Which of 13 crystals of four elements has an effective hole mass of 1.2 mₑ, within 0.1 mₑ? We calculated the effective hole mass for one candidate at a time with RPBE in SIESTA 5.4.2. For each candidate, the minimum direct gap from earlier calculations is as follows:

\begin{tabular}{lrr}
\hline
candidate & structure & minimum direct gap (eV) \\
\hline
MgZnCd2O4 & Pm & 0.736 \\
HfSi2SnO8 & Immm & 1.824 \\
MgCd3Se2S2 & P3m1 & 1.224 \\
Mg2ZnCdO4 & P4mm & 1.844 \\
AlGaInN3 & Imm2 & 1.005 \\
TaPb2BiS6 & C2/m & 0.710 \\
Ba2NbAlO6 & Fm-3m & 2.883 \\
Zr4Co4Sb3As & P-43m & 1.286 \\
HfTiSi2O8 & Immm & 1.338 \\
Mg2ZnCdSe4 & P4mm & 0.706 \\
K2CuBiBr6 & Fm-3m & 1.528 \\
ScAl2InO6 & R3 & 3.157 \\
LiPtClO6 & P312 & 0.760 \\
\hline
\end{tabular}

Going by earlier results for crystals of four elements, candidates with a larger minimum direct gap should mostly have a larger effective hole mass, so the choice is made on that basis. Starting with Mg2ZnCdO4, we obtain 0.7 mₑ. Since the value falls short, we chose Ba2NbAlO6, with a larger minimum direct gap of 2.883 eV, and obtained 1.2 mₑ. So this is the one, and the search is complete after two runs.